A worked example: screening crystals that contain sulfur by volume per atom

Here we search among 11 crystals that contain sulfur for a volume per atom of 22.2 Å³. A result within 0.4 Å³ counts as a match. We calculate the candidates one after another with PET-MAD-S 1.6 in UPET. The table below lists the mean atomic mass of each candidate, which is already known:

| candidate | structure | mean atomic mass (u) |
|---|---|---|
| ZrHf2SnS8 | I-42m | 69 |
| AgBiS2 | R3m | 95 |
| PtS | P4_2/mmc | 114 |
| Zr2HfGeS8 | C222 | 58 |
| AlAuS3 | Cc | 64 |
| HgSnTeS | P4/mmm | 120 |
| Pb3SeS2 | Immm | 127 |
| Cu2S | F-43m | 53 |
| Cu2HgSnS4 | I-4 | 72 |
| Zn5HgTe3S3 | P3m1 | 84 |
| Sc2AlGaS6 | Cm | 38 |

Among crystals that contain sulfur, a higher mean atomic mass mostly goes together with a larger volume per atom, as earlier results show. This gives us a useful hint for choosing the next candidate.

1. The first candidate is AlAuS3. Its volume per atom comes out as 20.5 Å³.
2. Too low, so next comes ZrHf2SnS8 with a higher mean atomic mass of 69 u, giving 20.9 Å³.
3. Since the value is too low, a crystal with a higher mean atomic mass is chosen next. This is Cu2HgSnS4, with 72 u, and it gives 21.3 Å³.
4. Too low. So the next pick has a higher mean atomic mass. Zn5HgTe3S3, with 84 u, gives 25.1 Å³.

The search has now run its course without finding the crystal it was looking for. Based on the results and the rule we followed, the mean atomic mass of that crystal should lie between 72 u and 84 u. The remaining candidates all lie outside this range. For reference, the closest result was that of Cu2HgSnS4, at 21.3 Å³.